Our goal is a crystal with an electron affinity of 3.7 eV, within 0.1 eV, chosen from 9 films that contain sulfur. The calculations use PBEsol in PySCF 2.15.1, and we run them for one candidate at a time. The crystal structures used here were relaxed beforehand with a different method, r2SCAN. Earlier calculations give us the band gap of every candidate. These values are collected in the following table.

```
candidate          crystal structure    film  band gap (eV)
Zr2HfS6(10-10)                 P-3m1   8.1 Å            1.2
PbSnS2(010)                     Amm2   4.1 Å            1.3
SnPb4Se3S2(11-20)               R-3m   8.5 Å            0.9
ZnPbS2(11-20)                    R3m   5.8 Å            1.7
PtS(101)                    P4_2/mmc  12.1 Å            0.3
KInS2(11-20)                    R-3m   5.9 Å            1.6
Cd2SeS(10-10)                 P6_3mc  11.0 Å            0.9
Li2S(110)               antifluorite  10.1 Å            3.5
Cd3Se2S(010)                  Cmc2_1  11.0 Å            1.2
```

Let us use what is already known about films that contain sulfur. For these crystals, earlier results show that a larger band gap mostly comes with a smaller electron affinity, and this helps us decide which candidate to try.

We begin the search with PtS(101). The result is 5.0 eV. Since the value exceeds the target, the next candidate should have a larger band gap. The calculation for PbSnS2(010), whose band gap is 1.3 eV, gives 3.7 eV. That is within the tolerance, which means we have found the crystal we wanted.